Tuning the mean nearest-neighbour distance of Sb2Te3 (single layer) by biaxial strain in its plane

The question is at which biaxial strain in its plane the mean nearest-neighbour distance of Sb2Te3 (single layer) comes to 3.015 Å to within 0.002 Å. It is answered by calculations with PBE+D4 in VASP. The protocol allows calculations at -2, -1, 0, +1 and +2 % and at no intermediate or further settings.

Starting at 0 %, the calculation yields 3.021 Å. At this stage the result is too high, and stretching a crystal usually moves its atoms apart. Setting −1 % is therefore run next. It gives 3.011 Å. The target of 3.015 Å falls between the results for −1 % and 0 %, which are neighbouring settings, and no available setting lies between them. Both results miss the tolerance. The better of the two is −1 %, with 3.011 Å, and a straight-line estimate puts the target at about −0.6 %.